Picking out one of the crystals of space group Pmm2 by its electron mean free path at 300 K

The question is which of 9 crystals of space group Pmm2 reaches an electron mean free path at 300 K of 7 nm, give or take 1 nm. Each candidate gets its own PBEsol calculation in the unnamed plane-wave code.

Here is the Drude plasma energy of each candidate, from earlier calculations:

| candidate | Drude plasma energy (eV) |
|---|---|
| Al2CuAg | 6.109 |
| Ni2SiGe | 5.340 |
| AgPtW2 | 4.496 |
| NiPtMo2 | 4.984 |
| AgIrWMo | 4.751 |
| InAu3 | 7.541 |
| AuPd3 | 4.901 |
| AgAu3 | 8.233 |
| HfNbN2 | 4.129 |

Looking at earlier results for crystals of space group Pmm2, we see that a higher Drude plasma energy usually comes with a longer electron mean free path at 300 K. That tells us where to look.

1. First up is InAu3: 10 nm.
2. Too high. Next is Ni2SiGe, whose Drude plasma energy is lower at 5.340 eV, and it gives 13 nm.
3. So Ni2SiGe took us further from the target, even though Drude plasma energy said otherwise. Drude plasma energy is only a rough guide, and the search continues. Since the result is above the target, we pick AgPtW2 with its lower Drude plasma energy of 4.496 eV. That gives 7 nm.

That does it: AgPtW2 gives 7 nm, which meets the target of 7 nm after three runs.